Goal: among 15 crystals that contain tin, find one with a minimum direct gap of 2.611 eV, within 0.200 eV. Minimum direct gap is calculated one candidate at a time with HSE06@PBE in GPAW. Before this step, each structure was relaxed with PBE. Available beforehand: mean atomic mass for every candidate.

| candidate | structure | mean atomic mass (u) |
|---|---|---|
| Si4GeSn | Imm2 | 50.6 |
| Li2SnPbI6 | P4/m | 110.1 |
| CaCdSn2O6 | R3 | 48.6 |
| SnPbO3 | C2/m | 74.8 |
| Si2SnO6 | C2 | 30.1 |
| GeSnSe2 | Cm | 87.3 |
| ZnSnAsP | I2_12_12_1 | 72.5 |
| Hf3SnO8 | Pmm2 | 65.2 |
| ZrSnO4 | Pmn2_1 | 45.7 |
| SnO2 | P4_2/mnm | 50.2 |
| MgSnN2 | I-42d | 42.8 |
| Si2SnC3 | Cm | 35.2 |
| SnO2 | Pna2_1 | 50.2 |
| Rb2SnF6 | P-3m1 | 44.8 |
| HfCd2SnO6 | R3 | 61.8 |

For crystals that contain tin, a higher mean atomic mass has mostly gone with a smaller minimum direct gap in earlier results. That trend steers the selection. The first crystal calculated is SnO2 (Pna2_1), with a minimum direct gap of 3.700 eV. This is too high, so a crystal with a higher mean atomic mass comes next: HfCd2SnO6, whose mean atomic mass is 61.8 u. It gives 3.200 eV. Straight-line estimate for mean atomic mass: 75.5 u. Of the remaining crystals, SnPbO3 (74.8 u) comes closest. Result 2.729 eV. Match found after three runs: this is the crystal that was sought.